Finding the biaxial strain in the (001) plane that gives EuH2 (Pnma) a wanted strain normal to the plane

We want the strain normal to the plane of EuH2 (Pnma) to come to −0.99 %, within 0.10 %, by changing the biaxial strain in the (001) plane. Calculations with PBEsol in VASP show when it does. Keep in mind that runs can be done at -1.5, -0.75, +0.75 and +1.5 % and nowhere in between.

A first run at +0.75 % gives −0.47 %. Because a crystal that is stretched in a plane usually gets thinner across it, a value that is too high points to +1.5 %. That run gives −1.02 %. This is within the tolerance, so the search stops here.